A target density among crystals of space group I-42m

The task is to find which of 11 crystals of space group I-42m has a density of 3.6 g/cm³, within 0.1 g/cm³. The density is calculated for one candidate at a time, with HSE06 in VASP. For each candidate, the mean atomic mass is known in advance, as the following table shows.

```
candidate	mean atomic mass (u)
ZnCu2GeSe4	72.62
GaCd2AgSe4	89.79
InCd2AgSe4	95.42
B4AsP3	26.39
CdAg2SiTe4	108.33
GaAg2BiS4	77.84
Cu2HgSnSe4	95.28
Mg2AlCuSe4	56.88
GaInAg2S4	66.07
In4GeBi2Te	134.68
AlCd2AgSe4	84.44
```

For crystals of space group I-42m, earlier results indicate that the mean atomic mass and the density mostly rise together, with a higher mean atomic mass going with a higher density. We let this guide the search.

We start with CdAg2SiTe4 and obtain a density of 5.7 g/cm³. That is too high, so the next candidate should have a lower mean atomic mass: B4AsP3, with 26.39 u, which gives 3.6 g/cm³. This crystal satisfies the target of 3.6 g/cm³, which ends the search.